## Pressure required for a target band gap in Zn2SeS (R3m)

The question considered is which pressure brings the band gap of Zn2SeS (R3m) to 2.608 eV, with a tolerance of 0.010 eV. It is answered by HSE06@PBE calculations in GPAW 26.7.0. The geometries used here were obtained from an earlier relaxation with r2SCAN. Calculations are available only at the following settings: 0, 1.5, 3 and 4.5 GPa.

The search begins at 0 GPa, where the result is 2.515 eV.

A value that is too low at the outermost setting leaves only one direction open. This was the outcome of the first run, and the search continued with 1.5 GPa, which gave 2.605 eV. This value lies within the tolerance of the target, and the search stops after two runs.